Target lattice parameter a: a search through crystals of space group P4mm that contain oxygen

Target: a lattice parameter a of 3.9214 Å, within 0.0100 Å. Candidates: 9 crystals of space group P4mm that contain oxygen. Each is calculated in turn with rev-vdW-DF2 in Quantum ESPRESSO. The candidates and their known mean atomic masses are as follows.

```
candidate  mean atomic mass (u)
ZnCuO2                     40.2
MgGeO2                     32.2
TlAuO2                    108.3
ZnSnO2                     54.0
MgSnO2                     43.8
MgPbO2                     65.9
LiBiO2                     62.0
LiAsO2                     28.5
GeSnBr2O2                  63.9
```

Among crystals of space group P4mm that contain oxygen, a higher mean atomic mass mostly goes with a larger lattice parameter a. Earlier results show this. The search uses it as a guide.

MgPbO2 is calculated first. It gives 3.9881 Å. The value lies above the target. So the next candidate should have a lower mean atomic mass. ZnSnO2 is chosen, at 54.0 u. Its result is 3.8826 Å. By a straight line through the last two points, the target needs a mean atomic mass of about 58.4 u. Of the remaining crystals, LiBiO2 is closest with 62.0 u. It yields 3.9531 Å. After three runs, the search is closed without a result. By the guiding rule and the values obtained, the wanted crystal should have a mean atomic mass between 54.0 u and 62.0 u. No remaining candidate has a mean atomic mass in that range. The nearest value came from LiBiO2, at 3.9531 Å.